Matching a target mean nearest-neighbour distance in Ni3Au (R-3m) by varying the shear strain between [1-100] and [11-20]

The question here is at which shear strain between [1-100] and [11-20] the mean nearest-neighbour distance of Ni3Au (R-3m) reaches 2.5199 Å, within 0.0006 Å. We answer it with SevenNet-l3i5 calculations in SevenNet 0.13.0. The available settings for this search are 0, +0.75, +1.5 and +2.25 %, so the answer has to be taken from these alone.

At 0 %, the starting point, the result is 2.5242 Å. Since the value from the first run is too high and that run already used the end of the range, every remaining candidate lies on one side. The next candidate, +1.5 %, gives 2.5164 Å. A straight line through the last two runs reaches the target at about +0.83 %. The nearest available setting is +0.75 %, which gives 2.5203 Å. Since this matches the target of 2.5199 Å within the tolerance, no further runs are needed.